Goal: a lattice parameter b of 8.237 Å for GeSnS2O2 (Cmmm), within 0.030 Å, by tuning the pressure. Calculations: revPBE+D3(BJ) in CP2K. For this, I am restricted to runs at 0, 4, 8, 12 and 16 GPa.

Starting at 0 GPa, I get 8.285 Å. The current value is too high, and pressure usually shortens the lattice parameters. That points me to 8 GPa, which came out at 8.057 Å. I picked 4 GPa, between 0 GPa and 8 GPa, because the target lies between their results. It gives 8.158 Å. End of search, no setting found. The results for the neighbouring settings 0 GPa and 4 GPa bracket 8.237 Å, yet both miss the tolerance. Best is 0 GPa, giving 8.285 Å. By linear interpolation the target would sit near 1.5 GPa.